The question considered here is which biaxial strain in the (100) plane brings the volume per atom of PdBi (Cmc2_1) to 22.00 Å³, to within 0.01 Å³. It is answered by calculations in SevenNet 0.13.0 with SevenNet-l3i5. Runs were possible at -1.6, -0.8, 0, +0.8 and +1.6 % only, and the discussion below is confined to these settings.

Beginning at +0.8 %, the first run returns 22.07 Å³. At 0 %, the calculation gives 22.00 Å³. This setting was selected because the preceding value was too high and because stretching a crystal usually gives it more volume. This is sufficiently close to the target value of 22.00 Å³, and the search ends here.